# The minimum direct gap of films with (110) faces that contain oxygen: looking for a match

Using PBEsol in VASP 6.6.1, we calculate the minimum direct gap of 14 films with (110) faces that contain oxygen, one at a time, until we find one at 2.624 eV within 0.100 eV.

From earlier calculations, we already know the mean nearest-neighbour distance of each candidate. The table below lists these values.

| candidate | crystal structure | film | mean nearest-neighbour distance (Å) |
|---|---|---|---|
| Ti2N2O(110) | Cmc2_1 | 10.3 Å | 1.8219 |
| YVO4(110) | I4_1/amd | 10.1 Å | 1.8012 |
| CaV2O6(110) | C2/m | 3.4 Å | 1.7519 |
| BaO2(110) | I4/mmm | 10.7 Å | 1.8654 |
| NbBO4(110) | I4_1/amd | 8.8 Å | 1.5694 |
| CdO(110) | – | 9 Å, Cd at the surface | 2.1445 |
| Mg4ZnO5(110) | I4/m | 4.7 Å | 1.9994 |
| BaSrO2(110) | P4/mmm | 8.0 Å | 2.5703 |
| Zr3W2O10(110) | – | 7 Å, W at the surface | 1.9435 |
| Ta2O5(110) | Cmmm | 7.4 Å | 1.8876 |
| MgZn2O3(110) | – | 9 Å, Mg at the surface | 2.0312 |
| Zn2SiO4(110) | I-42d | 7.5 Å | 1.7000 |
| Cd2As2O7(110) | – | 11 Å, O at the surface | 1.8026 |
| Sc2Si2O7(110) | C2/m | 15.2 Å | 1.7123 |

Among films with (110) faces that contain oxygen, a larger mean nearest-neighbour distance usually goes with a smaller minimum direct gap, according to earlier results. This helps us decide which candidate to try next.

We begin with Ti2N2O(110), which gives 2.249 eV.

We are too low, which points to a crystal with a smaller mean nearest-neighbour distance. With 1.7519 Å, CaV2O6(110) fits, and it gives 2.687 eV.

This crystal matches the target of 2.624 eV, so the search ends after two runs.